Using VASP 6.6.1 at the PBE+D3(BJ) level, we search for the biaxial strain in the (010) plane that brings the volume per atom of WMo3S8 (Pmm2) to 17.918 Å³ within 0.040 Å³. Runs are available at -1, 0, +1 and +2 % and at no intermediate values.

We start at 0 % and obtain 17.307 Å³.

At this stage the result is too low. It is known that stretching a crystal usually gives it more volume. The search therefore moves to +2 %, which yields 17.900 Å³. Since this matches the target of 17.918 Å³ within the tolerance, no further runs are needed.